The goal is a mean nearest-neighbour distance of 2.5606 Å for Zr2TiVSi4 (Pmm2), within 0.0020 Å. The setting varied is the pressure. Calculations use MACE-MPA-0 in MACE. Runs are possible only at the following settings: 0, 3, 6, 9 and 12 GPa.

The starting setting is 9 GPa. The calculated value there is 2.5499 Å.

The value so far is too low. Since pressure usually brings the atoms closer together, the next setting is taken from the side this points to. That setting is 3 GPa. It gives 2.5740 Å.

The linear estimate through the two latest points is 6.3 GPa. Rounded to an available setting, this is 6 GPa. The calculation there gives 2.5614 Å.

The target of 2.5606 Å is reached within the tolerance. The search stops after three runs.